Objective: find the share of Li replaced by Na at which the refractive index of LiCl (rock salt) reaches 1.617 within 0.006. Each run is a PBEsol calculation in VASP. Runs are available only at the following settings: 0, 25, 50, 75 and 100 %.

At 100 %, the calculated value is 1.601.
The first run used a setting at one end of the available range and gave a value below the target. Only settings on one side remain. The next run uses 50 % and gives 1.663.
The target lies between the results at 50 % and 100 %. The next run is at 75 %, which lies between them, and gives 1.630.
Result of the search: no suitable setting. The target value 1.617 lies between the results for the neighbouring settings 75 % and 100 %. Of these, 75 % is closer, at 1.630. Interpolating linearly between them places the target near 86 %.

Runs, in chronological order:

```
share replaced (%),long-wavelength refractive index
100,1.601
50,1.663
75,1.630
```